Crystals of space group P2_13 screened for a target density

We search 13 crystals of space group P2_13 for a density of 10.534 g/cm³, within 0.200 g/cm³. Each candidate needs its own calculation. These use MACE-MPA-0 in MACE 0.3.16.

The following table gives the known mean atomic mass of every candidate.

| candidate | mean atomic mass (u) |
|---|---|
| ZrSO | 46.4 |
| NiGe | 65.7 |
| MnSi | 41.5 |
| AlCo | 43.0 |
| MoGe | 84.3 |
| AlNi | 42.8 |
| PdSbSe | 102.4 |
| IrSbSe | 131.0 |
| RuGe | 86.8 |
| GaPt | 132.4 |
| MoSi | 62.0 |
| NiSbS | 70.8 |
| NiSnSe | 85.5 |

Among crystals of space group P2_13, a higher mean atomic mass mostly goes with a higher density. This is known from earlier results. It guides the choice of candidates.

1. We begin with GaPt, which gives 14.451 g/cm³.
2. This is too high. So we pick a crystal with a lower mean atomic mass: MoGe, with 84.3 u. It gives 8.941 g/cm³.
3. Draw a straight line through the last two points. It meets the target at a mean atomic mass of about 98.2 u. We take PdSbSe, with 102.4 u, which gives 7.803 g/cm³.
4. With PdSbSe, the result moved in the wrong direction. The rule of thumb failed here. Other factors besides the mean atomic mass must matter. The search goes on. We are below the target. Next is IrSbSe, with a higher mean atomic mass of 131.0 u. Its result is 10.669 g/cm³.

This crystal meets the tolerance. The search ends after four runs.